We look for a volume per atom of 11.54 Å³, within 0.80 Å³, among 13 crystals of space group Pm, calculating one candidate at a time with MACE-MPA-0 in MACE 0.3.16. Each candidate's mean atomic mass is already available:

| candidate | mean atomic mass (u) |
|---|---|
| Ge4Bi3SbTe10 | 129 |
| Ni3PdSi4 | 49 |
| Zr2TiMoSi4 | 55 |
| Fe3CoB4 | 34 |
| YAl3O6 | 27 |
| Ni3PdGe4 | 72 |
| MgBe3O4 | 14 |
| Ti7IrSi8 | 47 |
| Y3Al3Ga2N8 | 37 |
| ZrHfTiNbO8 | 45 |
| Ni2Pd2SiGe3 | 72 |
| GaIn3SbAs2P | 90 |
| Al2GaIn3Sb3As3 | 88 |

In earlier results for crystals of space group Pm, the volume per atom mostly rises with the mean atomic mass, so a higher mean atomic mass points to a larger volume per atom. This guides our choice.

1. Starting with Fe3CoB4, we get a volume per atom of 7.76 Å³.
2. Too low. We pick a crystal with a higher mean atomic mass, Ni3PdSi4 (49 u), and get 12.76 Å³.
3. Draw a straight line through the last two results: it reaches the target at a mean atomic mass of about 45 u. Among those left, ZrHfTiNbO8 with 45 u is nearest. Its result is 11.33 Å³.

This is the crystal we were looking for.